Goal: find the biaxial strain in its plane at which the mean nearest-neighbour distance of HfSeS (single layer) is 2.600 Å, give or take 0.001 Å. The calculations are done with rSCAN in GPAW. Runs can only be done at the following settings: 0, +0.75, +1.5 and +2.25 %.

Our first run is at 0 %, with a result of 2.587 Å. Running +0.75 % next gives 2.594 Å. The choice of side comes from the fact that stretching a crystal usually moves its atoms apart, and the value before it was too low. The last two runs, joined by a straight line, point to about +1.39 %. So we take +1.5 %, the closest available setting, which gives 2.600 Å. This falls inside the tolerance, so the search is finished.